We search 11 crystals that contain aluminium for one with an effective electron mass of 0.298 mₑ, within 0.020 mₑ, and calculate each candidate in turn with PBE in CP2K 2026.2.

Previous calculations supply the minimum direct gap for all candidates. We list them here.

```
candidate	minimum direct gap (eV)
Al2In2SbP3 (Cmm2)	0.4
MgZrAl2O6 (R32)	3.8
La2YAl3O9 (Cmmm)	3.4
LiAlS2 (Pmmm)	0.8
Al4SbAs3 (I-42m)	1.2
ScAlGaN3 (Imm2)	2.0
AlGa2InS6 (R3)	0.9
ScAlGaBiO6 (R3)	3.0
Al2InSb3 (P3m1)	0.4
Al4SbAs3 (Pmm2)	0.9
AlHO2 (Pmn2_1)	5.7
```

For crystals that contain aluminium, earlier results link a larger minimum direct gap to a larger effective electron mass in most cases, and we pick candidates accordingly.

We start with Al2In2SbP3, which gives 0.106 mₑ. This is too low, so we move to a crystal with a larger minimum direct gap: ScAlGaN3, with 2.0 eV. It gives 0.506 mₑ. From the last two points, a straight line gave about 1.2 eV for the minimum direct gap at the target. Al4SbAs3 (I-42m), with 1.2 eV, was nearest among those left and gave 0.145 mₑ. We close the search with three runs done and no hit. The wanted crystal should have a minimum direct gap between 1.2 eV and 2.0 eV, according to the results and the search rule, but the list of untried candidates holds none in that range. The closest value belongs to Al4SbAs3 (I-42m), at 0.145 mₑ.